For AsCl5 (C2/m), runs with LDA in GPAW search for the pressure that brings the minimum direct gap to 0.84 eV, within 0.02 eV. Structures used here were relaxed beforehand with HSE06+D3. At settings other than 0, 0.5, 1, 1.5 and 2 GPa, no runs can be done.

A first calculation at 0 GPa returns 0.72 eV. A first run at the outermost setting fell short, giving a value that was too low. Settings on the opposite side are all that remain. At 0.5 GPa, the result is 0.83 eV. The target of 0.84 eV is met within the tolerance, and the search is complete after two runs.